# In search of the right biaxial strain in the (100) plane: the minimum optical phonon frequency of Cd2SnO4 (Pbam)

Calculations with MACE-MPA-0, performed in MACE, are used to locate the biaxial strain in the (100) plane at which Cd2SnO4 (Pbam) has a minimum optical phonon frequency of 71.14 cm⁻¹, within 0.60 cm⁻¹. Calculations are available only at the following settings: -2.4, -1.2, 0, +1.2 and +2.4 %.

Starting at 0 % gives a value of 69.14 cm⁻¹. Too low, then, though one run cannot tell which way to adjust. A second run at +2.4 % produces 58.64 cm⁻¹. That moved away from the target. The search therefore turns to the opposite side, at -2.4 %, which yields 72.34 cm⁻¹.

The target lies between the results at -2.4 % and 0 %, so the next run is at -1.2 %, between the two. It gives 70.83 cm⁻¹. That meets the target: at -1.2 %, the value is 70.83 cm⁻¹, and the search ends after four runs. Interpolation suggests that the precise value of 71.14 cm⁻¹ lies at around -1.45 %.